Question: which strain along [001] under uniaxial stress brings the volume per atom of TiAlCo2 (P4/mmm) to 11.42 Å³, within 0.01 Å³? We use LDA calculations in VASP to find out. Pick the setting from this list: -4.5, -3, -1.5 and 0 %. Other values cannot be run.

Run 1 is at 0 %. We get 11.60 Å³. So far the result is too high. We use a known fact here: stretching a crystal usually gives it more volume. This points to -1.5 %, which gives 11.54 Å³. From the last two runs, a straight line points to about -4.5 %. We use -4.5 %, the nearest available setting. The result is 11.42 Å³. That meets the target of 11.42 Å³. No more runs are needed.